For SiGe (wurtzite), the task is to find the thickness of a hydrogen-capped film with (10-10) faces at which the band gap equals 1.34 eV to within 0.02 eV. The runs below are HSE06@PBE calculations done in GPAW. The crystal structures were relaxed beforehand with PBEsol, a different method from the one used for these calculations. You may choose only among 6.8, 10.2, 13.6 and 16.9 Å, since no other settings can be run.

A first calculation at 6.8 Å yields 1.71 eV. The first run used a setting at one end of the range, and its value came out too high. Only settings on one side remain, so the next run uses 10.2 Å. It gives 1.47 eV. We are closer now, but not yet there. Going further in the same direction, to 16.9 Å, yields 1.26 eV. Between 10.2 Å and 16.9 Å, the value passes the target. So the next run is at 13.6 Å, and it yields 1.34 eV. This meets the tolerance, and the search finishes.